# Tuning the mean nearest-neighbour distance of Ba2ZrTiO6 (P4/mmm) by biaxial strain in the (001) plane

At what biaxial strain in the (001) plane is the mean nearest-neighbour distance of Ba2ZrTiO6 (P4/mmm) equal to 2.198 Å, within 0.002 Å? We answer with SevenNet-0 runs in SevenNet 0.13.0. The search is restricted to -2, -1, 0, +1 and +2 %, since no other settings can be run.

The first run, at 0 %, gives 2.209 Å.

So far the result is too high, and stretching a crystal usually moves its atoms apart. This points to −1 %, which gives 2.197 Å.

This is within the tolerance, and the search stops here, after two runs.

Between the runs, an interpolation puts exactly 2.198 Å at about −0.92 %.